Target: mean nearest-neighbour distance of 2.381 Å ± 0.030 Å among 13 crystals that contain germanium. Candidates are calculated one by one with PET-MAD-S 1.6 in UPET. The table lists the mean atomic mass, known beforehand, for each candidate.

| candidate | mean atomic mass (u) |
|---|---|
| CdGeAsP (R3m) | 72.73 |
| Ge2BiSb3S8 (C222) | 69.71 |
| GePb (wurtzite) | 139.91 |
| ZrGeO4 (Cmmm) | 37.98 |
| Ge2SnN4 (Pm) | 45.71 |
| GePb3S4 (P4/mmm) | 102.81 |
| Cd2Ge2Sb3P (C2) | 95.79 |
| Sr2MgGe2O7 (P-42_1m) | 38.07 |
| HfTi3Ge4 (Pmmm) | 76.58 |
| Li2GePbSe4 (I-4) | 76.20 |
| Li2GeSe2S (Cc) | 46.09 |
| PtGe4 (Ccce) | 97.12 |
| TaNbW6Si6Ge2 (Fmm2) | 105.67 |

In earlier results for crystals that contain germanium, mean atomic mass and mean nearest-neighbour distance mostly rise together: a higher mean atomic mass goes with a larger mean nearest-neighbour distance. The next candidate is chosen on that basis.

Run 1, GePb: 2.754 Å.

The result is too high. Moving to a lower mean atomic mass, TaNbW6Si6Ge2 at 105.67 u gives 2.605 Å.

A linear estimate puts the target at a mean atomic mass of about 54.20 u. Li2GeSe2S comes nearest with 46.09 u and yields 2.369 Å.

The result is close enough to 2.381 Å, and the search ends with this crystal.